Among 12 crystals of two elements, we are looking for a longitudinal speed of sound of 5.73 km/s, within 0.20 km/s, calculating one candidate after another with MACE-MPA-0 in MACE 0.3.16. We already have the volume per atom for all candidates from earlier work, as follows.

| candidate | volume per atom (Å³) |
|---|---|
| V3Mo (Cmcm) | 14.0 |
| Ba2Sn3 (Immm) | 36.1 |
| NbPt3 (Cu3Au type) | 16.0 |
| PtSe2 (Pa-3) | 20.0 |
| TaNb (CsCl type) | 18.3 |
| Fe3Ni2 (Immm) | 11.5 |
| HfC (rock salt) | 12.6 |
| ZnCl2 (I-42d) | 29.7 |
| SiC3 (P-4m2) | 8.2 |
| Co3Tc (Imm2) | 11.7 |
| V2W (cubic Laves) | 14.4 |
| CuAu (P4/mmm) | 15.1 |

In earlier results for crystals of two elements, those with a larger volume per atom have tended to show a lower longitudinal speed of sound, and we use that to choose the next candidate.

Starting with Co3Tc, we get a longitudinal speed of sound of 6.23 km/s.

The result is above the target, so the next pick has a larger volume per atom. That is HfC, with 12.6 Å³, and it gives 6.68 km/s.

Contrary to the rule of thumb, HfC took us further from the target. Clearly the volume per atom doesn't decide everything, and the search goes on. To bring the value down to the target, we chose a crystal with a larger volume per atom, namely NbPt3 at 16.0 Å³. The result is 4.34 km/s.

Drawing a straight line through the two latest results, the target should sit at a volume per atom of roughly 14.0 Å³. Among those left, V3Mo is nearest at 14.0 Å³. Its result is 5.99 km/s.

The straight line through the last two results reaches the target at a volume per atom of about 14.3 Å³, so V2W, with 14.4 Å³, is next. It comes out at 5.67 km/s.

This is the one we were looking for, found after five runs.